At which biaxial strain in the (11-20) plane does the strain normal to the plane of In5As3P2 (R3m) reach -1.057 %, within 0.100 %? I ran PBEsol calculations in VASP to find out. The runs are limited to the following settings: -1.5, -0.75, +0.75 and +1.5 %.

Starting point -0.75 %, result 0.574 %. The value so far is too high. Since a crystal that is stretched in a plane usually gets thinner across it, the next run goes to +1.5 %, which gives -1.033 %. Good enough. The search ends here, after two runs in total.